### The share of Gd replaced by Y at which Gd3SbC (Pm-3m) reaches the wanted volume per atom

Our aim was to tune the share of Gd replaced by Y until the volume per atom of Gd3SbC (Pm-3m) came within 0.040 Å³ of 23.436 Å³. All runs were done in VASP 6.6.1 with PBE. Our choice was restricted to the settings we could actually run, which were 0, 33.3, 66.7 and 100 %.

The first run, at 100 %, gives 23.155 Å³. The value from the first run, at the extreme setting, was too low. With only one direction left to go, we moved on to 66.7 %. This run gave 23.440 Å³. That lies within the tolerance of the target, so no more runs are needed.